At which biaxial strain in the (0001) plane does Cs2ClF (R-3m) reach a minimum direct gap of 6.368 eV, within 0.004 eV? HSE06@PBE calculations in GPAW answer this. The crystal structures were relaxed beforehand with r2SCAN. The search is restricted to the settings -1.2, 0, +1.2 and +2.4 %.

The first run, at 0 %, gives 6.343 eV. Too low, but which way to go is not yet known. At +1.2 %: 6.370 eV.

This is within the tolerance of the target, so the search ends. Interpolated, the value 6.368 eV itself lies at about +1.11 %.